# A search of crystals of space group Amm2 that contain phosphorus for a given band gap

Calculations with PBE+D3(BJ) in CP2K are used to search 9 crystals of space group Amm2 that contain phosphorus for one with a band gap of 0.211 eV, within 0.040 eV. Only one candidate is calculated at a time. The table below lists the formation energy of the candidates, taken from earlier calculations.

```
candidate   formation energy (eV/atom)
In4AsP3                         -0.190
GaB5P3N3                        -0.057
Ga3InAs2P2                      -0.306
GaIn3P4                         -0.233
AlB2P3                           0.317
GaB5P2N4                        -0.312
Li4SiSnP4                       -0.182
Al4AsP3                         -0.559
SrCa3Zn2P4                      -0.822
```

For crystals of space group Amm2 that contain phosphorus, earlier results indicate that the band gap is mostly smaller where the formation energy is higher. This trend is used in choosing the next candidate.

The first candidate chosen is Li4SiSnP4. Its band gap is calculated as 0.000 eV. Since the result falls short of the target, the next candidate should have a lower formation energy. Ga3InAs2P2 is chosen (-0.306 eV/atom), and 0.418 eV is obtained. The linear estimate from the last two results is a formation energy of about -0.245 eV/atom. Since GaIn3P4, at -0.233 eV/atom, is the closest candidate remaining, it is calculated next, giving 0.518 eV. The result for GaIn3P4 has moved away from the target, contrary to the rule of thumb, so the formation energy is evidently not all that matters. The search is nevertheless continued. As the result is too high, In4AsP3 is taken next, its formation energy of -0.190 eV/atom being higher. The calculation gives 0.233 eV. The search is concluded here, as this crystal gives the required value.